## Search for a given volume per atom among crystals of space group R3m

Among 9 crystals of space group R3m, one with a volume per atom of 10.2 Å³, within 0.7 Å³, was sought. Candidates were calculated one after another with SOGGA, using VASP.

The following table gives the known mean atomic mass of each candidate.

| candidate | mean atomic mass (u) |
|---|---|
| MgZn3SeS3 | 49.4 |
| SiC | 20.0 |
| MgHg2PbTe4 | 142.9 |
| BeHg2PbTe4 | 141.0 |
| Zn3HgSeS3 | 71.5 |
| Mg2Zn3TeSe4 | 68.8 |
| Zn3BeSeS3 | 47.5 |
| ZnHg2PbTe4 | 148.0 |
| Zn3CdSeS3 | 60.5 |

In earlier results for crystals of space group R3m, those with a higher mean atomic mass tended to have a larger volume per atom. Candidates were chosen with this in mind. ZnHg2PbTe4 was calculated first. Its volume per atom was 34.8 Å³. Since the value exceeded the target, the next candidate was Zn3BeSeS3, with a lower mean atomic mass of 47.5 u. Its result was 18.4 Å³. Too high. The search moved to a lower mean atomic mass and chose SiC, at 20.0 u, which gave 10.3 Å³. As this crystal met the target of 10.2 Å³, it was taken as the result of the search.